Using PBE in ABINIT 10.8.3, we look for the share of Zr replaced by Ti that brings the lattice parameter a of ZrC (rock salt) to 4.70 Å, within 0.02 Å. Keep in mind that the settings are fixed in advance. Only 0, 25, 50, 75 and 100 % can be used.

The search begins with a run at 75 %, which gives 4.45 Å. The value is below the target. With only one run, the direction is not yet known, so we try 100 % next, which gives 4.33 Å. Following a straight line through the last two points, the target should lie near 23 %. So the next run is at 25 %, the closest setting, and gives 4.63 Å. From the last two runs, a linear estimate gives about 7 %. The run at 0 %, the nearest setting available, yields 4.71 Å. This meets the tolerance, and the search finishes.

All runs described so far are summarised below, in the order in which they were performed.

| share replaced (%) | a (Å) |
|---|---|
| 75 | 4.45 |
| 100 | 4.33 |
| 25 | 4.63 |
| 0 | 4.71 |